Candidates: 10 crystals that contain aluminium. The formation energy of each is calculated in turn with r2SCAN in VASP until one reaches −1.69 eV/atom within 0.09 eV/atom. Known mean nearest-neighbour distances of the candidates, from earlier calculations, are as follows.

<table>
<tr><th>candidate</th><th>structure</th><th>mean nearest-neighbour distance (Å)</th></tr>
<tr><td>AlGaAg2O4</td><td>P-6m2</td><td>1.99</td></tr>
<tr><td>Al4RuMo</td><td>Cmmm</td><td>2.63</td></tr>
<tr><td>ScAlN2</td><td>P4/mmm</td><td>2.16</td></tr>
<tr><td>AlAsS4</td><td>I-4</td><td>2.19</td></tr>
<tr><td>Al7Co5Pt2</td><td>P2/m</td><td>2.47</td></tr>
<tr><td>Al5GaAs5P</td><td>Cm</td><td>2.43</td></tr>
<tr><td>Sc2AlInO6</td><td>Cm</td><td>1.98</td></tr>
<tr><td>Al2Ge2O7</td><td>C2/c</td><td>1.74</td></tr>
<tr><td>Al2GaInSb4</td><td>R3m</td><td>2.69</td></tr>
<tr><td>TiAlN2</td><td>P4/nmm</td><td>2.02</td></tr>
</table>

Guide for crystals that contain aluminium: a larger mean nearest-neighbour distance mostly means a higher formation energy, according to earlier results.

The first candidate is Al5GaAs5P, with a formation energy of −0.62 eV/atom.

The result is above the target, so the next candidate has a smaller mean nearest-neighbour distance: TiAlN2, at 2.02 Å. It gives −1.69 eV/atom.

This crystal satisfies the requirement, so no further candidates are checked. Total: two runs.